Which pressure gives ZrTiPb2O6 (P4/mmm) the wanted volume per atom

At which pressure does the volume per atom of ZrTiPb2O6 (P4/mmm) reach 13.23 Å³, within 0.04 Å³? We answer this with SevenNet-l3i5 calculations in SevenNet. The setting can take the values 0, 3, 6, 9 and 12 GPa, and runs at intermediate settings are not possible.

The search begins at 0 GPa, which gives 13.80 Å³.

The value so far is too high. Since pressure lowers the volume per atom, the next run moves to 3 GPa. It gives 13.55 Å³.

The straight line through the last two results meets the target at roughly 6.8 GPa. Running at the nearest setting, 6 GPa, gives 13.32 Å³.

The last step went the right way but not far enough, so we continue to 9 GPa. It gives 13.11 Å³.

No setting meets the tolerance. The target of 13.23 Å³ lies between the results for 6 GPa and 9 GPa, which are neighbouring settings, but neither is close enough. The nearer one is 6 GPa, with 13.32 Å³. A straight line between the two results reaches the target at about 7.3 GPa.